Which of the palladium-doped crystals meets a target substitution energy

To find a substitution energy of 7.56 eV, within 0.30 eV, among 13 palladium-doped crystals, we evaluate the candidates one at a time with SevenNet-0 in SevenNet.

The table below collects the distance to the site's neighbours of every candidate, taken from earlier calculations.

<table>
<tr><th>candidate</th><th>crystal structure</th><th>defect</th><th>mean distance to neighbours (Å)</th></tr>
<tr><td>MgIn3Pt2</td><td>R3m</td><td>Pd-doped, cell of 24 atoms</td><td>2.79</td></tr>
<tr><td>Al4NiRu</td><td>R-3m</td><td>Pd-doped, cell of 24 atoms</td><td>2.59</td></tr>
<tr><td>RuB2</td><td>Pmmn</td><td>Pd-doped, cell of 48 atoms</td><td>2.27</td></tr>
<tr><td>CoNiSi2Ge2</td><td>R3m</td><td>Pd-doped, cell of 24 atoms</td><td>2.53</td></tr>
<tr><td>PtSi</td><td>Pnma</td><td>Pd-doped, cell of 32 atoms</td><td>2.70</td></tr>
<tr><td>AlNi6Cu</td><td>P4/mmm</td><td>Pd-doped, cell of 32 atoms</td><td>2.55</td></tr>
<tr><td>CoGe</td><td>P2_13</td><td>Pd-doped, cell of 32 atoms</td><td>2.74</td></tr>
<tr><td>MnAl2Ni3</td><td>P4/mmm</td><td>Pd-doped, cell of 24 atoms</td><td>2.57</td></tr>
<tr><td>MgCu2GeTe4</td><td>I-42m</td><td>Pd-doped, cell of 32 atoms</td><td>2.65</td></tr>
<tr><td>SrTiO3</td><td>I4/mcm</td><td>Pd-doped, cell of 40 atoms</td><td>2.02</td></tr>
<tr><td>Ag</td><td>fcc</td><td>Pd-doped, cell of 27 atoms</td><td>2.92</td></tr>
<tr><td>VPt3</td><td>I4/mmm</td><td>Pd-doped, cell of 32 atoms</td><td>2.77</td></tr>
<tr><td>Al2CuAu</td><td>P2_1/m</td><td>Pd-doped, cell of 32 atoms</td><td>2.76</td></tr>
</table>

For palladium-doped crystals, earlier results link a larger distance to the site's neighbours to a lower substitution energy in most cases, and the search relies on this link.

1. The search starts with Pd-doped VPt3, whose substitution energy comes out at 0.18 eV.
2. The result falls short of the target. We turn to a crystal with a smaller distance to the site's neighbours, Pd-doped SrTiO3 with 2.02 Å, and obtain 8.64 eV.
3. Too high, so we pick a crystal with a larger distance to the site's neighbours. The choice is Pd-doped RuB2, at 2.27 Å, which gives 0.97 eV.

The search finds no crystal that meets the target. Its rule and the data collected so far limit the distance to the site's neighbours of the wanted crystal to the range from 2.02 Å to 2.27 Å, but the list of untried candidates contains none in that range. Pd-doped SrTiO3 gives the nearest value, 8.64 eV.